**A crystal with the target minimum direct gap among crystals that contain potassium**

I looked for a crystal among 12 crystals that contain potassium with a minimum direct gap of 7.36 eV, within 0.20 eV, calculating the minimum direct gap for one candidate at a time with LDA in FLEUR MaX-R8.1. I took the geometries from a prior relaxation with PBEsol. The following table lists the mean atomic mass of each candidate, which was known before the search.

| candidate | structure | mean atomic mass (u) |
|---|---|---|
| K2PtCl6 | Fm-3m | 54.0 |
| KCdF3 | cubic perovskite | 41.7 |
| RbKMg2F6 | P4/mmm | 28.7 |
| K3BaSe2Br | P4/mmm | 70.4 |
| K2NbSbO6 | P4/mmm | 38.9 |
| K4SnS4 | P-43m | 44.8 |
| K2Ag2TeSe | P4mm | 83.4 |
| K2S | antifluorite | 36.8 |
| K2TaNbO6 | P4mm | 44.8 |
| KHgS | C2/m | 90.6 |
| KLiNb2O6 | R3 | 32.8 |
| K4SnTe4 | P-43m | 87.3 |

Earlier results for crystals that contain potassium show that those with a higher mean atomic mass mostly have a smaller minimum direct gap. I used this to guide the choice of the next candidate.

1. The minimum direct gap of KLiNb2O6, the first candidate, is 2.73 eV.
2. Since the result falls short of the target, the next candidate has a lower mean atomic mass. I took RbKMg2F6 (28.7 u) and obtained 7.24 eV.

The search therefore ends here, with this crystal as the one sought.